Finding the biaxial strain in the (001) plane that gives TiSi2O6 (C222) the volume per atom we want

The question here is at which biaxial strain in the (001) plane the volume per atom of TiSi2O6 (C222) reaches 16.469 Å³, within 0.020 Å³. We'll answer it with PBE calculations in GPAW. The runs are limited to 0, +1, +2 and +3 %, with nothing in between.

Starting at 0 %, we get 16.145 Å³. We know that stretching a crystal usually gives it more volume. With the current value too low, the sensible next step is +1 %, and that gives 16.262 Å³. The linear estimate from the last two runs puts the target at about +2.8 %. At +3 %, the nearest option, we get 16.468 Å³. That lands inside the tolerance around the target of 16.469 Å³, so we stop.